Calculations with PBE in CP2K 2026.2 were used to determine the biaxial strain in the (100) plane at which Zr2HfTiO8 (Pm) attains a band gap of 3.09 eV, within 0.01 eV. All calculations were performed on structures relaxed beforehand with PBEsol. Only the settings -2.25, -1.5, -0.75 and 0 % are accessible in the present set of runs.

We started at -2.25 %, which gives 3.15 eV.

-0.75 % was tried next, because the first run, made at the end of the range of settings, gave a value that was too high and left candidates on one side only. It gave 3.09 eV. This lies within the tolerance, and the search for 3.09 eV ended after two runs.